Here is a search problem. Which of these 9 crystals of three elements has a band gap of 3.936 eV to within 0.200 eV? We answer it with GPAW at the r2SCAN level, one candidate after another. Each candidate's mean atomic mass is known in advance and listed here.

| candidate | mean atomic mass (u) |
|---|---|
| KSn2I5 (I4/mcm) | 114 |
| SiGeO4 (P2_1/c) | 27 |
| SiGeSn2 (P2/m) | 85 |
| AlB2N3 (I-4m2) | 15 |
| Pt3IrSi4 (Pm) | 111 |
| Zn2CdS3 (I-4m2) | 57 |
| ScGa5N6 (P3m1) | 40 |
| HgZnTe2 (P6_3mc) | 130 |
| ScTaO4 (P-4m2) | 48 |

To choose the next candidate, we use a trend from earlier results for crystals of three elements: where the mean atomic mass is higher, the band gap is mostly smaller.

As a first try we take Pt3IrSi4. The calculated band gap is 0.000 eV. Being below the target, the result points to a lower mean atomic mass. For SiGeO4 (mean atomic mass 27 u), the calculation gave 3.882 eV. This crystal meets the target, and we have found it after two runs.